Controlling the in-plane stress of ZnAl3GaCdO8 (R3m) with the biaxial strain in the (0001) plane

Using the unnamed code with r2SCAN, we search for the biaxial strain in the (0001) plane at which the in-plane stress of ZnAl3GaCdO8 (R3m) equals 3.149 GPa to within 0.600 GPa. Keep in mind that runs are possible at -1.5, -0.75, +0.75 and +1.5 % and at no other settings.

We start with -1.5 % and obtain -5.550 GPa. We know that more stretching needs more tensile stress. With the current value too low, this points to +0.75 % as the next setting, and the run there gives 2.887 GPa. This value is close enough to the target, so the search is finished.